Target: a volume per atom of 12.07 Å³ for Ge2SiN4 (P2_1/m), within 0.01 Å³. Setting: strain along [100] under uniaxial stress. Method: SevenNet-l3i5 in SevenNet. Calculations are available only at -2, -1, 0, +1 and +2 %.

The first run, at 0 %, gives 11.97 Å³. The value so far is too low. Since stretching a crystal usually gives it more volume, the next run uses +1 %. It gives 12.02 Å³. Drawing a straight line through the last two results points to about +2.0 %. At the nearest setting, +2 %, the result is 12.07 Å³. This is within the tolerance of the target, so the search stops.